Biaxial strain in the (0001) plane needed for the target minimum direct gap of Bi2Te3 (R-3m)

This report tracks a search for the biaxial strain in the (0001) plane that brings the minimum direct gap of Bi2Te3 (R-3m) to 0.25 eV within 0.01 eV, using PBE+D3(BJ) in Quantum ESPRESSO. The available settings are limited to -2.25, -1.5, -0.75 and 0 %.

Starting at 0 % gives 0.23 eV. Since the first run, at an extreme setting, came out too low, settings on only one side are left. Next: -1.5 %, giving 0.32 eV.

With the target between -1.5 % and 0 %, the next run is at -0.75 %, which gives 0.28 eV. The target of 0.25 eV lies between the results for -0.75 % and 0 %, which are neighbouring settings, but neither result is within tolerance. The closest is 0 %, with 0.23 eV. A straight line between the two results reaches the target at about -0.30 %.